Using GPAW 26.7.0 with PBEsol, runs for MoB2 (P6/mmm) at different values of thickness of a film with (11-20) faces are made until the mean nearest-neighbour distance comes within 0.001 Å of 1.944 Å. Available settings for the runs: 4.5, 7.6, 10.6 and 13.6 Å, and no others.

The search starts at 10.6 Å, which gives 1.939 Å.
This falls short of the target, but a single result does not fix the direction, so the second calculation is placed at 4.5 Å. It comes out at 1.934 Å.
The last step moved away from the target, so the search turns to 13.6 Å on the opposite side, with 1.944 Å.
Close enough to 1.944 Å. Done after three runs.

All runs described above are listed below in the order they were made.

```
thickness (Å),mean nearest-neighbour distance (Å)
10.6,1.939
4.5,1.934
13.6,1.944
```